A target maximum zone-centre phonon frequency without LO shift among crystals that contain chlorine

Among 13 crystals that contain chlorine, one with a maximum zone-centre phonon frequency without LO shift of 1031.90 cm⁻¹, within 30.00 cm⁻¹, is wanted. Calculations with PBE+D3(BJ) in VASP 6.6.1 treat one candidate at a time.

The candidates and their known mean atomic masses appear in the table.

```json
[
  {"candidate": "ZnCl2", "structure": "Pna2_1", "mean atomic mass (u)": 45.4},
  {"candidate": "BeBrCl", "structure": "Pbam", "mean atomic mass (u)": 41.5},
  {"candidate": "LiInNCl", "structure": "R3m", "mean atomic mass (u)": 42.8},
  {"candidate": "ZrNCl", "structure": "Pmmn", "mean atomic mass (u)": 46.9},
  {"candidate": "Sb2Te2ICl", "structure": "P3m1", "mean atomic mass (u)": 110.2},
  {"candidate": "As2Te2ICl", "structure": "P3m1", "mean atomic mass (u)": 94.6},
  {"candidate": "ZnCdCl4", "structure": "P2/m", "mean atomic mass (u)": 53.3},
  {"candidate": "Al2Se2BrCl", "structure": "Pmm2", "mean atomic mass (u)": 54.5},
  {"candidate": "K2CaH2Cl2", "structure": "P4/mmm", "mean atomic mass (u)": 27.3},
  {"candidate": "TiSnN2Cl2", "structure": "Pmm2", "mean atomic mass (u)": 44.2},
  {"candidate": "Zr2BrN2Cl", "structure": "R3m", "mean atomic mass (u)": 54.3},
  {"candidate": "CdCl2", "structure": "R-3m", "mean atomic mass (u)": 61.1},
  {"candidate": "Rb2CaH2Cl2", "structure": "P4/mmm", "mean atomic mass (u)": 40.6}
]
```

Among crystals that contain chlorine, a higher mean atomic mass has in earlier results mostly gone together with a lower maximum zone-centre phonon frequency without LO shift. The search draws on this tendency.

We begin with BeBrCl, which gives 653.74 cm⁻¹.

The value lies below the target. A lower mean atomic mass is called for, and K2CaH2Cl2, at 27.3 u, gives 1207.90 cm⁻¹.

A linear estimate gives a mean atomic mass of about 31.8 u for the target. Of the candidates left, Rb2CaH2Cl2 lies closest, at 40.6 u. It gives 1038.43 cm⁻¹.

This meets the target of 1031.90 cm⁻¹ within the tolerance. The crystal sought has been found after three runs.